## Search over strain along [1-100] under uniaxial stress for a target mean nearest-neighbour distance of SiC (R3m)

At which strain along [1-100] under uniaxial stress does the mean nearest-neighbour distance of SiC (R3m) reach 1.861 Å, within 0.002 Å? MEAM calculations in LAMMPS answer this. The answer is limited to the computed settings, which are -3, -1.5, 0, +1.5 and +3 %.

At 0 %, the starting point, the result is 1.886 Å. The current result is too high, and stretching a crystal usually moves its atoms apart. The search therefore moves to −3 %. This gives 1.861 Å. With this run the target of 1.861 Å is reached within the tolerance, after two runs in all.